# How the biaxial strain in the (0001) plane sets the strain normal to the plane of AlBPN (P3m1)

We want to find the biaxial strain in the (0001) plane at which the strain normal to the plane of AlBPN (P3m1) reaches -0.306 %, within 0.060 %. To answer this, we run LDA calculations in CP2K. We are restricted here to a fixed set of settings, namely -2, -1, +1 and +2 %.

We start with -1 % and obtain 0.281 %. We know that a crystal that is stretched in a plane usually gets thinner across it. With the current value too high, this points to +1 % as the next setting, and the run there gives -0.279 %. That lies close enough to the target of -0.306 %, and the search is complete after two runs.